The aim is to find, among 9 crystals that contain silicon, a crystal whose density of states near the Fermi level comes to 0.24 states/eV per atom within 0.02 states/eV per atom. The density of states near the Fermi level of one candidate at a time is calculated with rev-vdW-DF2 in Quantum ESPRESSO.

The known mean atomic masses of the candidates are given in the table that follows.

| candidate | mean atomic mass (u) |
|---|---|
| SiSI2 (C2/m) | 78.5 |
| TaSi3Ge2C2 (P3m1) | 54.3 |
| InNiSi (I4mm) | 67.2 |
| ZrSiC2 (P-6m2) | 35.8 |
| BeCu2SiC2 (P-6m2) | 31.4 |
| CdSiF6 (P4/mmm) | 31.8 |
| HgSiPN (P-6m2) | 68.4 |
| NbSiSnC (Pmm2) | 62.9 |
| SiGeC (P-3m1) | 37.6 |

In earlier results for crystals that contain silicon, a higher density of states near the Fermi level mostly appears together with a higher mean atomic mass, and the search used this relation to decide which candidates to calculate. A first calculation, for SiSI2, returns 0.43 states/eV per atom. To bring the value down, the search turns to InNiSi, which has a lower mean atomic mass of 67.2 u. Its result is 0.53 states/eV per atom. The result for InNiSi moved away from the target, against the rule of thumb, which shows that the mean atomic mass is not all that matters. The search continues from here. Being above the target, this calls for a lower mean atomic mass. The next candidate is therefore TaSi3Ge2C2, whose mean atomic mass of 54.3 u leads to 0.22 states/eV per atom. This crystal is the one that was looked for, and the search stopped here.